### Finding a target minimum direct gap among crystals of space group Imm2

Target: a minimum direct gap of 1.150 eV ± 0.100 eV, among 11 crystals of space group Imm2. Each minimum direct gap is calculated individually with PBE+D4 in CP2K.

The mean atomic mass is available for each candidate beforehand:

```
candidate   mean atomic mass (u)
Al3GaInP5                     42
NaLiC2                        13
P3N5                          20
B4PN3                         15
Al2GaAs3                      58
Zn2CdO3                       49
In5AsP4                       77
Al3AsP2                       36
AlGa2SbAs2                    73
In3AsP2                       80
Ga4PN3                        44
```

Earlier results for crystals of space group Imm2 show that those with a higher mean atomic mass mostly have a smaller minimum direct gap. This guides the choice of the next candidate. For In5AsP4, the first candidate, the calculated minimum direct gap is 0.310 eV. Since the value is too low, we choose Al2GaAs3, whose mean atomic mass is lower at 58 u. The result is 1.428 eV. Too high. The next candidate, AlGa2SbAs2, has a higher mean atomic mass of 73 u and gives 0.440 eV. No untried candidate has a mean atomic mass between 58 u and 73 u, which is where the results and the search rule place the wanted crystal. The search therefore stops after three runs. Of all results, the one for Al2GaAs3 came closest, at 1.428 eV.